For Zr2Pt3Se8S2 (P-3m1), the question is which strain along [11-20] under uniaxial stress gives a volume per atom of 21.61 Å³, with a tolerance of 0.02 Å³. The runs use PBE+D3(BJ) in VASP. Calculations are available only at 0, +1.2, +2.4 and +3.6 %.

A first run at 0 % yields 21.46 Å³.

So far the value is too low. It is known that stretching a crystal usually gives it more volume, and this points to +2.4 % as the next setting. The calculation there gives 21.65 Å³.

The target lies between the results at 0 % and +2.4 %, so the next run is at +1.2 %, between the two. It gives 21.56 Å³.

No available setting meets the target of 21.61 Å³. Its value lies between the results for the neighbouring settings +1.2 % and +2.4 %, but both miss the tolerance. The nearest is +2.4 %, at 21.65 Å³, and a linear interpolation places the target at about +1.9 %.